Tuning the transverse strain of Ti5C2N3 (I4/mmm) by strain along [001] under uniaxial stress

This memo reports a search for the strain along [001] under uniaxial stress at which Ti5C2N3 (I4/mmm) has a transverse strain of -0.371 %, to within 0.090 %. All runs use GFN1-xTB in tblite 0.8.0. Only the following settings can be checked: -3, -1.5, +1.5 and +3 %.

Run 1 was made at -1.5 % and gave 0.441 %. At this stage the value is too high. Given that a crystal that is stretched in one direction usually shrinks across it, +3 % is the setting to try. It returns -0.808 %. The next setting comes from a straight line through the last two runs, which hits the target at roughly +1.4 %. Nearest available is +1.5 %, with -0.424 %. That is within tolerance of the target, so the search stops here.

For reference, the runs are tabulated here in the sequence in which they were carried out.

| strain (%) | transverse strain (%) |
|---|---|
| -1.5 | 0.441 |
| 3 | -0.808 |
| 1.5 | -0.424 |